Among 11 crystals that contain aluminium, one with a density of 6.641 g/cm³, within 0.100 g/cm³, is sought. The density is calculated for one candidate after another with PBE in VASP. Known values of the mean atomic mass are given for all candidates in the following table.

```
candidate             mean atomic mass (u)
Al2In3As2P3 (Cm)                        64
Al3Ga3Sb3As2P (P31m)                    70
AlCoRu (I4mm)                           62
ZrAl5C6 (C2/m)                          25
La2Al4Cu3Ag3 (Amm2)                     75
Rb2Al2Sb2O7 (P-3m1)                     45
Ca2NbAlS6 (R3)                          39
LaAlRu (Imma)                           89
Al2Se3 (C2/m)                           58
Sc2Al2GaInN6 (C2)                       34
YAlO3 (Cc)                              33
```

Among crystals that contain aluminium, a higher density is mostly seen where the mean atomic mass is higher, according to earlier results. This guides the selection. For ZrAl5C6, taken first, the density is found to be 3.952 g/cm³. This is too low, so a crystal with a higher mean atomic mass is taken next: Al2Se3, with 58 u. It gives 4.231 g/cm³. As the value is too low, LaAlRu is calculated next, its mean atomic mass being higher at 89 u. The result is 7.317 g/cm³. A straight line through the last two results places the target at a mean atomic mass of about 82 u. Of the remaining candidates, La2Al4Cu3Ag3 comes nearest (75 u) and gives 6.584 g/cm³. The target is met by this crystal, so no further candidates are examined.